We want to find the share of In replaced by Ga at which InSe (P-6m2) has a lattice parameter a of 16.738 Å, with a tolerance of 0.050 Å. To do this, we run SevenNet-l3i5+D3(BJ) calculations in SevenNet 0.13.0 at several settings. Only a fixed set of settings is available for the runs, namely 0, 12.5, 50, 87.5 and 100 %.

To start, we try 100 %, which gives 15.942 Å. With the starting setting at one extreme and its result too low, the remaining options all lay in one direction. Following that direction, 50 % was run next and gave 16.321 Å.

Since the last step helped but did not reach the target, we take 12.5 %, further along, and get 16.719 Å. The value is within the tolerance, which completes the search after three runs.